**Selection of crystals that contain germanium by Young's modulus**

Which of 14 crystals that contain germanium has a Young's modulus of 299.90 GPa, within 10.00 GPa? The Young's modulus is calculated for one candidate at a time with PET-MAD-S 1.6 in UPET.

For each candidate, the volume per atom from earlier calculations is as follows.

| candidate | structure | volume per atom (Å³) |
|---|---|---|
| SiGe4SnN8 | I-4 | 11.6 |
| Ru2SiGe | R-3m | 13.0 |
| ZnCu2GeTeSe3 | P1 | 23.1 |
| Si4GePbN8 | R3m | 9.6 |
| ZrTaSiGe | Pm | 16.8 |
| Mo2Si3Ge | P4mm | 13.7 |
| SiGe2SnO8 | Cmm2 | 9.6 |
| SiGe2Sn3 | Cm | 28.3 |
| Si3Ge4SnPbC | Cm | 21.6 |
| WMoSiGe | P3m1 | 15.4 |
| Mg8Si3Ge | Pm-3m | 21.2 |
| Si3GeSn2 | I-4m2 | 25.3 |
| Ge2PbTe3 | P-3m1 | 29.4 |
| Si9Ge5 | Cm | 21.0 |

Earlier results for crystals that contain germanium show that those with a larger volume per atom mostly have a lower Young's modulus, which guides the choice of candidates. Starting with Si9Ge5, the result is 125.02 GPa. To raise the result, Ru2SiGe, with a smaller volume per atom of 13.0 Å³, is calculated next: 301.03 GPa. This crystal meets the criterion, and the search concludes after two runs.